Selection of a crystal with a given band gap from a set of crystals that contain titanium

A band gap of 3.78 eV, within 0.08 eV, is sought among 11 crystals that contain titanium. For this purpose, the candidates are calculated individually with VASP at the DD-r2SCANH level. All calculations were performed on structures previously relaxed with HSE06. The candidates are listed below together with their mean atomic masses, which are known in advance.

```
candidate          structure  mean atomic mass (u)
SrTiO3                I4/mcm                  36.7
CaTiO3      cubic perovskite                  27.2
ZrHf2TiO8               C2/m                  52.0
Sr2TiSnO6              Fm-3m                  43.8
SrTiO3      cubic perovskite                  36.7
CaTiO3                I4/mcm                  27.2
Sr2TiSnO6               I4/m                  43.8
SrCaTi2O6             P4/mmm                  31.9
Ca2Ti2S3O3              Fmm2                  32.0
Ba2ZrTiO6              Fm-3m                  51.0
BaTiO3                  P4mm                  46.6
```

Candidates were chosen with reference to earlier results for crystals that contain titanium, which show that a higher mean atomic mass mostly goes with a larger band gap.

1. The first candidate is CaTiO3 (cubic perovskite), for which a band gap of 3.67 eV is obtained.
2. With the result below the target, SrCaTi2O6 is selected next for its higher mean atomic mass of 31.9 u. This yields 3.63 eV.
3. The result for SrCaTi2O6 departs from the target despite the rule of thumb. Since the mean atomic mass is evidently not all that matters, the search is continued with the remaining candidates. As the value falls short of the target, a candidate with a higher mean atomic mass is chosen, namely SrTiO3 (I4/mcm) (36.7 u), which yields 3.82 eV.

SrTiO3 (I4/mcm) meets the target with 3.82 eV, after three runs.